# Selecting from crystals of four elements by minimum direct gap

The target is a minimum direct gap of 4.4 eV, with a tolerance of 0.2 eV. We compute candidates from 12 crystals of four elements one after the other, using HSE06 in VASP. We first relax all structures with r2SCAN and then run the calculations on them.

For each candidate we already know the mean atomic mass, given below:

| candidate | structure | mean atomic mass (u) |
|---|---|---|
| ScZnAlO4 | Imma | 28.8 |
| SrAl2B2O7 | R32 | 22.9 |
| La2YAlO6 | R-3 | 49.0 |
| CaSn2PbO6 | Pmm2 | 58.1 |
| LaLuMgO4 | I4mm | 57.5 |
| Cs2LiScCl6 | R-3m | 53.0 |
| Cu2HgSnS4 | I-42m | 71.8 |
| Ca2H3NO6 | P-62m | 16.1 |
| Zr2HfTiO8 | C222 | 44.7 |
| TiSn3Se2S6 | C2 | 62.9 |
| HfTi2Pb3O9 | Pm | 69.3 |
| AlGa3Sb2As2 | Cmm2 | 78.7 |

Among crystals of four elements, a higher mean atomic mass has mostly gone together with a smaller minimum direct gap in earlier results, and the search makes use of this.

1. The first candidate is HfTi2Pb3O9, and its minimum direct gap comes out as 3.5 eV.
2. This is too low, so we take a crystal with a lower mean atomic mass next: TiSn3Se2S6, whose mean atomic mass is 62.9 u. It gives 0.9 eV.
3. For TiSn3Se2S6 the value moves the wrong way. The mean atomic mass guides the search only in part, and we continue. To raise the result, we pick ScZnAlO4, whose mean atomic mass is lower at 28.8 u. The calculation gives 5.2 eV.
4. Since the result is too high, we go to a higher mean atomic mass: Zr2HfTiO8, at 44.7 u, gives 4.5 eV.

This crystal matches the target of 4.4 eV, and the search stops after four runs.